Among 10 crystals of space group Cm, one with a minimum direct gap of 0.4 eV, within 0.1 eV, is sought. Calculations with PBE in VASP are run one candidate at a time.

The table below shows the mean nearest-neighbour distance for each candidate. The values come from earlier calculations.

```
candidate    mean nearest-neighbour distance (Å)
La4TeS3O4                                  2.354
Lu4S3O3                                    2.248
Zn3CdTe2SeS                                2.514
AlGa2SbP2                                  2.429
Ge2Sb2Te3S2                                2.638
Al2Ga2As3P                                 2.435
Mn2PI                                      2.530
In2Cd3SiO8                                 2.019
YSc2In2N5                                  2.285
Cd6Te3Se2S                                 2.698
```

Earlier results for crystals of space group Cm show a trend. Those with a larger mean nearest-neighbour distance mostly have a smaller minimum direct gap. We use this to guide the choice.

The search begins with YSc2In2N5. Its minimum direct gap is 1.4 eV. The result is above the target. The next choice is Ge2Sb2Te3S2, with a larger mean nearest-neighbour distance of 2.638 Å. It gives 0.4 eV. This crystal meets the target. The search took two runs.